We want the biaxial strain in the (001) plane that brings the in-plane stress of BaSrTi2O6 (Fm-3m) to -8.74 GPa. A deviation of up to 0.80 GPa is accepted. The runs use MACE-MPA-0, in MACE. Only a fixed set of settings is allowed: -2.4, -1.2, +1.2 and +2.4 %.

We start at +2.4 %. The result is 6.92 GPa. The current value is too high. It is known that more stretching needs more tensile stress. This points towards +1.2 %, which gives 3.69 GPa. From the last two runs, a linear estimate gives roughly -3.4 %. The closest setting we can use is -2.4 %. There the value is -8.98 GPa. That lies within the tolerance. The search is complete after three runs.